**Screening crystals that contain titanium for a specified electron–phonon coupling constant**

With r2SCAN in the unnamed plane-wave code, 12 crystals that contain titanium are calculated one at a time until an electron–phonon coupling constant within 0.020 of 0.714 is found.

Earlier calculations give the following values of Drude plasma energy for the candidates.

| candidate | structure | Drude plasma energy (eV) |
|---|---|---|
| TiNbC2 | R-3m | 5.93 |
| Ti2C | R-3m | 3.76 |
| TiVCN | R3m | 5.05 |
| ZrTiSi4 | Amm2 | 2.83 |
| TiNbAl2 | I4/mmm | 4.74 |
| TiAl3 | Pmmm | 4.14 |
| TiTaRu2 | Heusler | 4.97 |
| Ti2AlC | R-3m | 3.75 |
| TiAl | WC type | 4.80 |
| Ti3Zn2W | P4/mmm | 3.45 |
| TiW3 | P4/mmm | 6.96 |
| TiAl2Cu | P4/mmm | 4.68 |

Among crystals that contain titanium, earlier calculations indicate that a higher Drude plasma energy usually goes with a larger electron–phonon coupling constant, and the search is guided accordingly. Ti3Zn2W is calculated first, giving an electron–phonon coupling constant of 0.378. Since the value lies below the target, TiTaRu2 is chosen for its higher Drude plasma energy of 4.97 eV. Its result is 0.727. That identifies the crystal in question, and the search stops here.